Which of 10 point defects in crystals that contain nitrogen has a change in volume per atom of −1.0 %, within 0.2 %? Each candidate is calculated in turn. The calculations use PET-OMAD-S in UPET 0.3.1. The distance to the site's neighbours of every candidate is known from earlier calculations. It is listed below.

```
candidate   crystal structure                      defect  mean distance to neighbours (Å)
Zr2Hf2N3                  R3m  Nb-doped, cell of 28 atoms                            2.266
Zr2N                   rutile                     12.5% O                            2.267
Ge3N4                   Fd-3m   S-doped, cell of 28 atoms                            2.270
LaNiBN                 P4/nmm                     12.5% F                            2.468
ZrTi3N4                 Pm-3m  Mo-doped, cell of 32 atoms                            2.124
Hf3Ti2MoN6                 Pm                    8.33% Cl                            2.475
Hf2Ti3N5               I4/mmm   S-doped, cell of 50 atoms                            2.384
MoN                  P6_3/mmc   V-doped, cell of 32 atoms                            2.082
Zr2HfCN2                 Imm2                      25% Cl                            2.579
Ti4C3N                  Pm-3m   S-doped, cell of 32 atoms                            2.296
```

Earlier results for point defects in crystals that contain nitrogen show a trend. Those with a larger distance to the site's neighbours mostly have a larger change in volume per atom. This guides the choice. The rule applies only to point defects in crystals that contain nitrogen. The first candidate is LaNiBN with 12.5% F. Its change in volume per atom comes out at 1.8 %. The result is above the target. So a crystal with a smaller distance to the site's neighbours comes next: S-doped Ti4C3N, at 2.296 Å. It yields 3.1 %. Against the rule of thumb, S-doped Ti4C3N moved the value away from the target. The distance to the site's neighbours does not settle everything. The search carries on. Being too high, the result led to the choice of V-doped MoN, a crystal with a smaller distance to the site's neighbours of 2.082 Å, which yielded −0.9 %. That is the crystal looked for. No further candidates are needed.